Among 11 crystals that contain zinc, one with a mean nearest-neighbour distance of 2.70 Å is sought. The tolerance is 0.02 Å. Candidates are calculated one after another with r2SCAN+D3(BJ)-ATM in the unnamed plane-wave code. The mean atomic mass is known for all candidates. The table lists it.

<table>
<tr><th>candidate</th><th>mean atomic mass (u)</th></tr>
<tr><td>ZnIn2SnO6 (P-6m2)</td><td>51.0</td></tr>
<tr><td>ZnTe (zinc blende)</td><td>96.5</td></tr>
<tr><td>HgZnTe2 (P-4m2)</td><td>130.3</td></tr>
<tr><td>ZnAlSbSe (R3m)</td><td>73.3</td></tr>
<tr><td>CaMg2ZnCd2Se6 (Cm)</td><td>71.1</td></tr>
<tr><td>ZnTe (wurtzite)</td><td>96.5</td></tr>
<tr><td>SrCaZn4P4 (C2/m)</td><td>51.3</td></tr>
<tr><td>MgZnSeS (P3m1)</td><td>50.2</td></tr>
<tr><td>MgZn3Se4 (P3m1)</td><td>67.0</td></tr>
<tr><td>Zn3BeS4 (P-43m)</td><td>41.7</td></tr>
<tr><td>MgZnAl4O8 (F-43m)</td><td>23.3</td></tr>
</table>

For crystals that contain zinc, earlier results link mean atomic mass and mean nearest-neighbour distance. A higher value of one mostly comes with a higher value of the other. The choice of candidates follows this.

The search starts with ZnTe (wurtzite). The result is 2.63 Å.

The value is below the target. The next candidate should have a higher mean atomic mass. HgZnTe2 has 130.3 u, and it gives 2.69 Å.

This is within the tolerance. This crystal is the one sought.